## Selecting a candidate by lattice thermal conductivity at 300 K from crystals that contain cadmium

Using the unnamed code with r2SCAN, 8 crystals that contain cadmium are screened one at a time for a lattice thermal conductivity at 300 K of 3.99 W/(m K), within 0.50 W/(m K). Already available for all candidates is the mean atomic mass, shown below.

```
candidate    structure  mean atomic mass (u)
MgCdTe2         Pmc2_1                    98
Cd5Te2Se3          R3m                   105
Al4CdAs4Te         R3m                    65
Cd5HgTe4Se2       P3m1                   119
Al4CdAs4S          R3m                    55
Al4CdAs4Se         R3m                    60
CdS           wurtzite                    72
GaCd2AgSe4       I-42m                    90
```

Within crystals that contain cadmium, the mean atomic mass and the lattice thermal conductivity at 300 K have tended to move in opposite directions: those with a higher mean atomic mass mostly have a lower lattice thermal conductivity at 300 K. This informs the choice. The first candidate is CdS, and its lattice thermal conductivity at 300 K comes out as 14.74 W/(m K). Next, Cd5Te2Se3, picked for its higher mean atomic mass of 105 u because the last value was too high. It returns 4.21 W/(m K). Since this crystal fits, the search stops after two runs.